Of 14 crystals of space group I-4, one with a transverse speed of sound of 1.954 km/s, within 0.100 km/s, is sought. Each candidate is calculated in turn with PET-MAD-S 1.6 in UPET. Values of volume per atom from earlier calculations are as follows.

| candidate | volume per atom (Å³) |
|---|---|
| YV2InO8 | 11.387 |
| ZnAg2SiS4 | 20.800 |
| BeAg2GeS4 | 19.812 |
| Hg5Te4Se | 34.347 |
| Cd5Te4Se | 33.882 |
| NaLiGa2Te4 | 32.249 |
| Si5CN8 | 8.874 |
| Zn5Te4Se | 27.273 |
| YAl2InN4 | 13.264 |
| Ge5SnN8 | 11.877 |
| MgAg2GeSe4 | 25.804 |
| LiAl2AgSe4 | 23.932 |
| Al2HgTe4 | 32.906 |
| Be2SiSnAs4 | 20.561 |

In earlier results for crystals of space group I-4, the transverse speed of sound is mostly lower where the volume per atom is larger. This is used to select among the candidates.

First, YAl2InN4. Result: 3.609 km/s. Too high. Next candidate, larger in volume per atom: LiAl2AgSe4 (23.932 Å³), with 2.158 km/s. The last two results, joined by a straight line, place the target near a volume per atom of 25.432 Å³. MgAg2GeSe4, with 25.804 Å³, comes nearest and gives 1.617 km/s. The search stops here with no crystal found for the target of 1.954 km/s. By the rule of the search and the results so far, the volume per atom must lie between 23.932 Å³ and 25.804 Å³, but every untried candidate lies outside this range. The closest result was that of LiAl2AgSe4, 2.158 km/s. Total: three runs.